Using Quantum ESPRESSO 7.5 with PBE, we vary the pressure for SiGe2C (R3m) until its volume per atom comes to 14.567 Å³, within 0.100 Å³. Runs are possible only at 0, 4, 8 and 12 GPa, so the answer is limited to these settings.

We start at 0 GPa and obtain 16.161 Å³. The value so far is too high. Since pressure lowers the volume per atom, the next run moves to 8 GPa. It gives 14.608 Å³. The result is close enough to 14.567 Å³, and no further runs are needed.